A search among point defects in crystals that contain boron for a chosen substitution energy

Among 10 point defects in crystals that contain boron, one was sought whose substitution energy came to 5.055 eV, to within 0.300 eV. The candidates were calculated one by one with PBEsol, using the unnamed code. Previous calculations supplied the change in volume per atom of all candidates, which are set out in the following table.

| candidate | crystal structure | defect | change in volume (%) |
|---|---|---|---|
| W2B | I4/mcm | Re-doped, cell of 24 atoms | -0.395 |
| InB2N3 | P3m1 | Ge-doped, cell of 48 atoms | -1.391 |
| Ru2B3 | P6_3/mmc | Fe-doped, cell of 40 atoms | -0.971 |
| YB4 | P4/mbm | Al-doped, cell of 40 atoms | 4.214 |
| TiB | Pnma | Hf-doped, cell of 32 atoms | 1.494 |
| ThWB4 | Cmmm | Mn-doped, cell of 24 atoms | -1.765 |
| Al3B2AsP4 | R3m | Si-doped, cell of 40 atoms | -0.277 |
| BN | wurtzite | Cu-doped, cell of 48 atoms | 3.071 |
| BaGeB2O6 | R-3 | Al-doped, cell of 70 atoms | -0.283 |
| Mg3Ni20B6 | Fm-3m | Pt-doped, cell of 29 atoms | 2.032 |

The selection was guided by earlier results for point defects in crystals that contain boron, in which the substitution energy was mostly higher where the change in volume per atom was larger.

1. A first calculation, for Al-doped BaGeB2O6, gave a substitution energy of -1.541 eV.
2. Too low a value led to Al-doped YB4, whose change in volume per atom of 4.214 % was larger. The calculation gave 5.256 eV.

The crystal examined last was accordingly the one being looked for.